Finding the biaxial strain in the (100) plane that gives CuAgS (P4/nmm) a chosen density

I want to find the biaxial strain in the (100) plane at which CuAgS (P4/nmm) has a density of 6.891 g/cm³, within 0.008 g/cm³. For this I use PET-MAD-S 1.6 in UPET 0.3.1. Keep in mind that the only settings I am able to compute are 0, +1.2, +2.4 and +3.6 %.

I begin at 0 %, which gives 7.013 g/cm³.

The value so far is too high. Since stretching a crystal usually lowers its density, I move to +2.4 %, which gives 6.892 g/cm³. That meets the target 6.891 g/cm³ within the tolerance, and I stop.